Tuning of the mean nearest-neighbour distance of In3Ag3Sn2 (Pmm2) by pressure

At which pressure does the mean nearest-neighbour distance of In3Ag3Sn2 (Pmm2) come to 2.8930 Å, within 0.0010 Å? This is answered by r2SCAN calculations carried out in VASP. Calculations can be carried out only at 0, 1, 2 and 4 GPa.

At 0 GPa, a value of 2.9044 Å is obtained.
It is known that pressure usually brings the atoms closer together. With the current value too high, 1 GPa was therefore chosen next, and 2.8982 Å was obtained.
A linear estimate from the last two runs puts the target near 1.8 GPa. At 2 GPa, the closest setting available, 2.8927 Å is obtained.
With this, 2.8930 Å is matched within the tolerance after three runs, and the search is closed.